This search looked for the biaxial strain in the (110) plane that gave ZrO2 (I4_1/amd) a density of 4.84 g/cm³, within 0.01 g/cm³. The density was calculated with PET-MAD-S 1.6+D3(BJ), using UPET. Because runs were possible at -3, -2, -1 and 0 % only, the search was restricted to this set of settings.

At 0 %, the first calculation gave 4.77 g/cm³. At this point the value was too low. From physics, stretching a crystal usually lowers its density. Following this, -2 % was run next and gave 4.84 g/cm³. Since this lay within the tolerance, no further runs were needed, and two runs had been made in total.